We search 9 crystals that contain aluminium for an effective electron mass of 0.56 mₑ, within 0.03 mₑ, calculating one candidate after another with SCAN in VASP. We used structures already relaxed with HSE06 and did not relax them again.

Here is the band gap of each candidate, as found in earlier calculations.

```
candidate  structure  band gap (eV)
Y2ScAlO6        C2/m           4.85
La2ScAlO6       C2/m           4.54
AlGaAg2S4        I-4           1.95
BaHfAl2O6        R32           3.60
ScAlGa2O6       C2/m           2.41
Lu2ScAlO6       C2/m           4.42
BaTiAl2O6        R32           1.99
ScAlIn2O6       C2/m           2.17
AlGaAg2S4     P222_1           1.91
```

We can use what is known for crystals that contain aluminium. In earlier results, those with a larger band gap mostly had a larger effective electron mass, so that is how we pick.

Starting with ScAlGa2O6, we get 0.37 mₑ.

Since that is too low, we choose BaHfAl2O6, with a larger band gap of 3.60 eV, and obtain 0.57 mₑ.

The search stops with this crystal, since it is the one we were looking for.